## Screening crystals that contain zinc for a target effective electron mass

Among 10 crystals that contain zinc, one with an effective electron mass of 0.518 mₑ, within 0.010 mₑ, is sought. Candidates are calculated one at a time with LDA in FLEUR MaX-R8.1. All calculations use structures relaxed earlier with PBE.

Values of band gap for the candidates, taken from earlier calculations:

```
candidate  structure  band gap (eV)
LaZnPO        P4/nmm            0.5
MgZnPbS3        Imm2            0.6
ZnHg2Te3          C2            0.5
Zn3HgS4         P3m1            0.6
K2MgZnF6       Fm-3m            5.3
Mg3ZnO4        Pm-3m            2.1
MgZnSe2         P3m1            1.3
ZnAl4CdO8      F-43m            3.0
MgZnAl4O8      F-43m            4.2
MgZnTe2        P-4m2            1.3
```

For crystals that contain zinc, earlier results link a larger band gap mostly to a larger effective electron mass. The search uses this to choose candidates.

Starting with Mg3ZnO4 gives 0.267 mₑ.

This is too low, so a crystal with a larger band gap comes next: K2MgZnF6, with 5.3 eV. It gives 0.513 mₑ.

With the result inside the tolerance of the target, this crystal is the one sought. The search took two runs.